## Finding the biaxial strain in the (100) plane at which FeCo2Ni4Au (Pmm2) reaches a target volume per atom

For FeCo2Ni4Au (Pmm2), which biaxial strain in the (100) plane brings the volume per atom to 11.42 Å³? We accept a result within 0.02 Å³. Calculations are done with PBEsol, using VASP 6.6.1. Runs are possible only at -2, -1, 0, +1 and +2 %.

Starting at 0 % gives 11.32 Å³. We try +2 % next, because the value is too low and stretching a crystal usually gives it more volume. The run gives 11.49 Å³. Draw a straight line through the last two points. It hits the target near +1.2 %. The next run is at +1 % and gives 11.41 Å³. The result lies within the tolerance, so the search is over.